We search among 10 crystals of four elements for one with a shear modulus of 77 GPa within 2 GPa, computing one candidate at a time with PET-MAD-S 1.6+D3(BJ) in UPET. The following table gives the volume per atom of the candidates, as obtained in earlier calculations.

```
candidate           volume per atom (Å³)
Mg2ZnCdTe4 (P-4m2)                 32.04
GaInSeS (P-6m2)                    25.08
Mg3CdSe2S2 (Pm)                    24.68
Sr2InSbN4 (C2/m)                   14.26
SrCa2AsN (P4/mmm)                  22.59
Y2Sc3In2N7 (Imm2)                  12.54
BiSb3Te2Se4 (Pm)                   29.29
Al2B3As2P3 (Cm)                    15.34
Ge2SnSe3S3 (P31m)                  22.32
LiZrAlPd (F-43m)                   15.64
```

Among crystals of four elements, a larger volume per atom has mostly gone together with a lower shear modulus in earlier results, and the search makes use of this.

We begin with LiZrAlPd and find 62 GPa. The result lies below the target. We move to a smaller volume per atom and choose Sr2InSbN4 (14.26 Å³), which yields 78 GPa. This crystal is the one the search looks for, and the search ends after two runs.